Which share of S replaced by Se puts the lattice parameter b of HfSnS4 (single layer) at 6.67 Å, within 0.02 Å? Calculations with PBE in VASP 6.6.1 settle it. Runs are only available at 0, 25, 50, 75 and 100 %.

Starting at 50 %: 6.58 Å. Too low, but one run can't show which way to move. A second run at 0 %: 6.43 Å.

A linear estimate from the last two runs points to about 80 %, so I ran the nearest setting, 75 %: 6.68 Å. This is within the tolerance, and the search is done.